The density of SrCrO2 (P4/mmm) is to be brought to 5.074 g/cm³, within 0.010 g/cm³, by adjusting the biaxial strain in the (100) plane. All runs use r2SCAN in VASP 6.6.1. The admissible settings are limited to -1, 0, +1 and +2 %.

The run at 0 % returns 5.231 g/cm³. At this stage the result is too high. It is known that stretching a crystal usually lowers its density. The search therefore moves to +2 %, where the value is 5.069 g/cm³. The value is sufficiently close to the target of 5.074 g/cm³, and the search is complete after two runs.